Finding the strain along [0001] under uniaxial stress that sets the density of LuYO3 (P3m1)

Goal: find the strain along [0001] under uniaxial stress that gives LuYO3 (P3m1) a density of 7.85 g/cm³, to within 0.01 g/cm³. Each run is an r2SCAN calculation in GPAW. Calculations exist for 0, +0.8, +1.6 and +2.4 % and for no other settings.

We start at +0.8 %. The result is 7.88 g/cm³.

The value so far is too high. Since stretching a crystal usually lowers its density, the next setting is +1.6 %. It gives 7.85 g/cm³. This is within the tolerance, so the search ends.